The search covers 11 crystals of three elements. Sought: a formation energy of -1.089 eV/atom within 0.100 eV/atom, calculated with r2SCAN in the unnamed code, one candidate per run.

Candidates and their mean nearest-neighbour distance from prior calculations:

```
candidate,structure,mean nearest-neighbour distance (Å)
AlBiO3,I4/mcm,2.013
In4As3P,Pm,2.603
InAu3O2,Cmme,2.080
BeCd4Se5,I-4,2.451
Gd3GaO6,Cm,2.073
Sc2GeS,R-3m,2.690
ZrHfC2,R-3m,2.332
YCuO2,R-3m,1.927
TiAl2Ag,P3m1,2.798
Zr2PdSb3,P-4m2,2.913
InAuS2,I-42d,2.498
```

The choice of candidate relies on earlier results for crystals of three elements, in which a larger mean nearest-neighbour distance mostly came with a higher formation energy.

Run 1: InAuS2. Result -0.409 eV/atom. A smaller mean nearest-neighbour distance should lower the result. Candidate ZrHfC2 (2.332 Å) gives -1.102 eV/atom. The target was -1.089 eV/atom, and this crystal meets it. Search stopped after two runs.